The aim was to find the shear strain between [100] and [001] that brings the mean nearest-neighbour distance of GaAlAs2 (P-4m2) to 2.430 Å, within a tolerance of 0.001 Å, on the basis of PBEsol calculations carried out in the unnamed plane-wave code. Runs can be carried out only at 0, +1.8, +3.6 and +5.4 %, with no intermediate settings.

At 0 %, the initial run returns 2.453 Å. With the first run placed at one end of the range of settings and its result too high, all remaining candidates lie on a single side. Among them, +3.6 % comes next, and it gives 2.437 Å.

From a straight line through the last two points, the target should lie at roughly +5.2 %. The run at +5.4 %, the nearest setting available, yields 2.430 Å. The value is within the tolerance, which ends the search.